This search asks at which biaxial strain in the (0001) plane the density of ScGaO3 (P6_3/mmc) reaches 4.97 g/cm³, within 0.01 g/cm³. PBEsol calculations in VASP answer it. Runs exist only at the following settings: -1, 0, +1 and +2 %.

The first run, at 0 %, gives 4.91 g/cm³.

The value so far is too low. Since stretching a crystal usually lowers its density, the search moves to -1 %, which gives 4.96 g/cm³.

The result is close enough to the target, and no further run is needed.